# Selecting from point defects in crystals that contain sulfur by their changes in volume per atom

Which of 11 point defects in crystals that contain sulfur has a change in volume per atom of 1.672 %, within 0.200 %? To find out, the change in volume per atom is calculated with MACE-MPA-0 in MACE for one candidate at a time.

As a starting point, the distance to the site's neighbours of each candidate is taken from earlier calculations and shown in the table.

| candidate | crystal structure | defect | mean distance to neighbours (Å) |
|---|---|---|---|
| CdZnS2 | R3m | Al-doped, cell of 32 atoms | 2.3332 |
| Cd2HgS3 | Imm2 | Sb-doped, cell of 30 atoms | 2.7734 |
| NaS | P6_3/mmc | Br-doped, cell of 32 atoms | 2.8966 |
| LaSO | Cmce | 12.5% Cl | 2.7721 |
| Ge2TeS | Pm | Sb-doped, +0.8% biaxial strain in the (001) plane, cell of 32 atoms | 2.7563 |
| MgZn2S3 | P3m1 | Te-doped, cell of 48 atoms | 2.6403 |
| ReTeS | F-43m | Fe-doped, cell of 24 atoms | 2.2249 |
| TiS | NiAs type | Pb-doped, cell of 36 atoms | 2.7098 |
| ScTlS2 | P6_3/mmc | Cd-doped, +1% biaxial strain in the (0001) plane, cell of 32 atoms | 2.6993 |
| TlNi2S2 | I4/mmm | Mn-doped, cell of 25 atoms | 2.1954 |
| MnS | R-3m | N-doped, cell of 28 atoms | 2.2050 |

For point defects in crystals that contain sulfur, earlier results link a larger distance to the site's neighbours to a larger change in volume per atom in most cases. The choice of the next candidate follows this rule.

We begin with Fe-doped ReTeS, which gives −0.626 %. With the last value too low, Te-doped MgZn2S3 is taken next, as its distance to the site's neighbours (2.6403 Å) is larger. The calculation yields 1.691 %. Here the target of 1.672 % is met, and the crystal in question has been found after two runs.